At which biaxial strain in the (0001) plane does the minimum direct gap of Si3Ge (R3m) come to 1.293 eV, within 0.030 eV? r2SCAN calculations in GPAW were used to find out. The crystal structures had been relaxed with PBEsol beforehand. No runs could be made outside the settings -1.5, -0.75, 0, +0.75 and +1.5 %.

Run one was done at 0 % and gave 1.468 eV. This was too high. With only one run, the direction was not yet known, so a second run was made at +1.5 %. It gave 1.079 eV. The last two runs, joined by a straight line, indicated about +0.67 %. At +0.75 %, the closest available, the result was 1.285 eV. That value lay within the tolerance, and the search was closed.